Among 11 crystals that contain tellurium, I searched for one with a volume per atom of 27.0 Å³, within 0.4 Å³. The calculations used PET-MAD-S 1.6+D3(BJ) in UPET, one candidate per run. The candidates and their known mean atomic mass:

| candidate | structure | mean atomic mass (u) |
|---|---|---|
| Mo2TeSe3 | Pmc2_1 | 92.74 |
| Mg2Cd3Te5 | R3m | 102.38 |
| Bi2Te2S | R-3m | 141.04 |
| AsPTe3 | C2/m | 97.74 |
| Zn2BeHg2Te5 | R3m | 117.90 |
| W4Te3Se5 | Cm | 126.08 |
| AlCuTeS | P-4 | 62.55 |
| In4TeSeS2 | Cm | 91.25 |
| Bi2TeSeS | C2/m | 131.32 |
| GaInTe3 | P6_3/mmc | 113.47 |
| MoTeS | P-3m1 | 85.20 |

Earlier results for crystals that contain tellurium show that those with a higher mean atomic mass mostly have a larger volume per atom. I used that to choose among the candidates.

1. I started with Zn2BeHg2Te5, which gives 29.5 Å³.
2. Too high, so I picked Mg2Cd3Te5, whose mean atomic mass is lower at 102.38 u. Its result is 33.9 Å³.
3. Mg2Cd3Te5 took the result further from the target. That shows the mean atomic mass is only a rough guide. Since the value was above the target, the search moved to a lower mean atomic mass with AlCuTeS, at 62.55 u, which gave 22.2 Å³.
4. A straight line through the last two results puts the target at a mean atomic mass of about 78.89 u. MoTeS comes nearest among those left, at 85.20 u. It gives 21.6 Å³.
5. The rule of thumb doesn't hold for MoTeS. Its result moved away from the target, so mean atomic mass is not the whole story. To raise the result, a candidate with a higher mean atomic mass was selected, namely AsPTe3 (97.74 u). It gave 26.9 Å³.

That settles it, after five runs in total.